Goal: find, among 12 crystals of space group R3c, a crystal whose band gap is within 0.20 eV of 1.24 eV. The band gap of each candidate is calculated separately with r2SCAN in the unnamed code.

Earlier calculations give the volume per atom of each candidate, listed below.

```
candidate,volume per atom (Å³)
Li3BiS3,19.988
Ag3SbS3,22.792
LuAlO3,10.005
LiNbS3,19.523
InBiO3,14.493
LiNbO3,10.581
CdSnO3,12.391
SrHgBr3,35.841
SrHgCl3,31.407
CaHgH3,14.466
LiSbS3,20.201
SrHgF3,18.797
```

For crystals of space group R3c, earlier results indicate that the band gap is mostly smaller where the volume per atom is larger. The choice of candidates follows this trend.

The first candidate is Li3BiS3, with a band gap of 3.02 eV.

The result exceeds the target. Moving to a larger volume per atom, we take SrHgCl3 (31.407 Å³), which gives 0.00 eV.

To bring the value up, Ag3SbS3 is chosen for its smaller volume per atom of 22.792 Å³. It yields 1.12 eV.

This value matches the target of 1.24 eV within the tolerance, so the search ends with this crystal.